The aim was an electron affinity of 3.984 eV for MgCd2Se3 (I-4m2), within 0.020 eV, by adjusting the thickness of a film with (100) faces. All runs were PBEsol calculations in GPAW. We can run at 4.3, 6.4, 8.6 and 10.7 Å, but not at anything in between or beyond those.

Starting at 8.6 Å, I obtained 4.193 eV. Too high, then, though from one point there's no telling which way to go. I therefore did a second run at 10.7 Å, which came out at 4.242 eV. Moving that way made matters worse, so the next run was on the other side, at 6.4 Å, and it came out at 3.984 eV. That falls within the tolerance, so no further runs were needed.